Adjusting pressure to reach a set Grüneisen parameter for RbF (rock salt)

Aim: find the pressure at which RbF (rock salt) has a Grüneisen parameter of 1.47, within 0.01. Calculations with PBEsol in VASP 6.6.1. Runs can be set up at 0, 1, 2 and 3 GPa. Intermediate settings are not possible.

Starting at 3 GPa, the result is 1.40.

The starting setting was the end of the available range, and its value was too low. The search can move in one direction only. Next: 2 GPa, giving 1.47.

The target was 1.47, and this result is within tolerance. Done.